This memo records a search for the biaxial strain in the (001) plane at which Ta2O5 (Pmm2) has a density of 8.313 g/cm³, within 0.020 g/cm³, using PBE in VASP. Calculations can be carried out for -3, -2, -1 and 0 % only, and at no other setting.

A first calculation at 0 % returns 8.215 g/cm³. Status: too low. Because stretching a crystal usually lowers its density, the search moves to −1 %, which yields 8.326 g/cm³. This satisfies the tolerance, so no further runs are needed. Total: two runs. Interpolating between the runs places the exact value of 8.313 g/cm³ near −0.88 %.